Among 10 crystals of two elements, one with a static permittivity of 9.09 (within 0.40) is sought. Candidates are calculated one after the other with PBE+D3(BJ) in Quantum ESPRESSO. The following table lists the previously calculated band gap of each candidate.

\begin{tabular}{lr}
\hline
candidate & band gap (eV) \\
\hline
SbI3 (R-3) & 2.0 \\
CdF2 (fluorite) & 2.9 \\
GaS (P6\_3/mmc) & 1.6 \\
BaO2 (I4/mmm) & 2.3 \\
CaI2 (P6\_3mc) & 3.4 \\
BiCl3 (P-31m) & 3.0 \\
MgF2 (CdI2 type) & 6.8 \\
CaBr2 (rutile) & 4.4 \\
CdCl2 (P6\_3mc) & 3.5 \\
CdCl2 (R-3m) & 3.5 \\
\hline
\end{tabular}

For crystals of two elements, earlier results show that a larger band gap mostly goes with a lower static permittivity. This was used to guide the choice.

A first calculation for CaBr2 yields 7.59. This is too low, so a crystal with a smaller band gap is taken next: CdCl2 (P6_3mc), with a band gap of 3.5 eV. It gives 7.02. Contrary to the rule of thumb, CdCl2 (P6_3mc) moved the result away from the target. Band gap alone does not decide the outcome, and the search goes on. As the result is below the target, CdF2 was chosen next for its smaller band gap (2.9 eV). This gives 8.81. This is therefore the crystal that was being looked for, with the target of 9.09 met within tolerance.